# Screening crystals of space group P-3m1 that contain arsenic for a target formation energy

The task is to find which of 9 crystals of space group P-3m1 that contain arsenic has a formation energy of -0.634 eV/atom, within 0.020 eV/atom. We shall calculate the formation energy with MACE-MPA-0 in MACE, taking one candidate after another.

Before we begin, it helps to look at the volume per atom of each candidate, known from earlier calculations.

| candidate | volume per atom (Å³) |
|---|---|
| GaIn2SbAs2 | 23.7 |
| EuCd2SbAs | 27.8 |
| Mg3As2 | 21.9 |
| SrMg2As2 | 25.4 |
| VMoAs2 | 15.6 |
| VWAs2 | 15.5 |
| BaCd2As2 | 28.3 |
| EuZn2As2 | 22.1 |
| VCrAs2 | 15.9 |

We can use earlier results for crystals of space group P-3m1 that contain arsenic here: those with a larger volume per atom mostly have a lower formation energy, so this guides the choice. The first candidate is Mg3As2. Its formation energy comes out as -0.592 eV/atom. That is too high, so we pick a crystal with a larger volume per atom: GaIn2SbAs2, whose volume per atom is 23.7 Å³. It gives -0.015 eV/atom. Against the rule of thumb, GaIn2SbAs2 takes us further from the target. This shows that volume per atom is not the only thing that matters, but we continue. We are above the target, so we go to BaCd2As2, whose volume per atom is larger at 28.3 Å³. This gives -0.644 eV/atom. This is close enough, so this crystal is our answer after three runs.